**Finding the share of Ag replaced by Na that gives AgI (zinc blende) the wanted bulk modulus**

Task: find the share of Ag replaced by Na at which the bulk modulus of AgI (zinc blende) reaches 10.4 GPa, within 0.8 GPa. We answer this with PET-OMat-S calculations in UPET. Pick the setting from this list: 0, 25, 75 and 100 %. Other values cannot be run.

At 75 %, the first run gives 13.2 GPa. Too high. With only one run, the direction is unknown. So we try 25 % next and get 20.6 GPa. A straight line through the last two runs reaches the target at about 94 %. The nearest available setting is 100 %. It gives 10.8 GPa. This lies within the tolerance. The search took three runs.